### Control of minimum direct gap in LiSiNO (Pca2_1) by thickness of a film with (100) faces

The aim is to find the thickness of a film with (100) faces at which LiSiNO (Pca2_1) has a minimum direct gap of 4.76 eV, within 0.02 eV. The minimum direct gap is calculated with HSE06@PBE in GPAW 26.7.0. Before these calculations, all structures had been relaxed with PBE. Calculations are available only at 5.2, 7.9, 10.5 and 13.1 Å.

The search begins at 7.9 Å, with a result of 4.93 eV.

The result is too high. With only one point the direction is unknown, so the next run is at 5.2 Å, giving 4.75 eV. The target value 4.76 eV is reached within the tolerance, which ends the search.